**Picking one of the crystals that contain selenium by its minimum direct gap**

We have 8 crystals that contain selenium. We want one with a minimum direct gap of 2.3 eV, give or take 0.1 eV. Each candidate is calculated separately with r2SCAN in the unnamed code.

For each candidate, the formation energy has been calculated before. These values are collected below.

```
candidate,structure,formation energy (eV/atom)
Pb2TeSe,C2/m,-0.58
Pb6Te3SeS2,Pmmm,-0.53
ZnSe,P6_3mc,-0.85
MgZnSe2,R3m,-1.14
Pb2SeS,P4/mmm,-0.68
ZnSe,wurtzite,-0.84
LiNbSe3,R3c,-0.92
SnPb4TeSe4,R3m,-0.59
```

Here is a useful pattern from earlier results. Among crystals that contain selenium, the minimum direct gap is mostly smaller when the formation energy is higher. This guides the search.

1. Let us begin with LiNbSe3. Its minimum direct gap is 1.0 eV.
2. This result is too low. So we pick a crystal with a lower formation energy. We choose MgZnSe2, whose formation energy is -1.14 eV/atom. It gives 2.2 eV.

This is the crystal we were looking for. The search stops here.